Which of 12 crystals that contain carbon has a density of 3.578 g/cm³, within 0.300 g/cm³? To answer this, the density was calculated one candidate at a time using r2SCAN in VASP. Each candidate is listed below together with its mean atomic mass, which was known in advance.

```
candidate   structure  mean atomic mass (u)
Si3Ge3SnC        Pmm2                    54
Ta2CN           P-62m                    97
LaC2           I4/mmm                    54
Hf4Nb3C7         C2/m                    77
Zr2TaC3         P-3m1                    67
Hf2NbCN2         Imm2                    82
Nb3CN2           Immm                    53
Si6Ge5C          P31m                    45
Zr3Nb3C4         P3m1                    60
Si3Ge2PbC2         Pm                    58
Ti2CO2          I-4m2                    28
Si5Ge2SnC4         Cm                    38
```

Since earlier results for crystals that contain carbon show that a higher mean atomic mass generally comes with a higher density, this was used as a guide in the search. The first calculation was done for Si3Ge2PbC2, and the result is 5.564 g/cm³. As this is too high, a crystal with a lower mean atomic mass was needed, so Si6Ge5C (mean atomic mass of 45 u) came next and gave 3.968 g/cm³. According to a straight line through the last two results, a mean atomic mass of about 42 u should meet the target. The closest of the remaining crystals is Si5Ge2SnC4, with 38 u, which gives 4.357 g/cm³. Against the rule of thumb, Si5Ge2SnC4 moved the result further from the target, which shows that the mean atomic mass alone does not decide the outcome, and the search goes on. Because the last result is too high, Ti2CO2 was taken next, as its mean atomic mass of 28 u is lower, and the calculation gives 3.618 g/cm³. This meets the target of 3.578 g/cm³ within the tolerance, so the search ends with this crystal after four runs.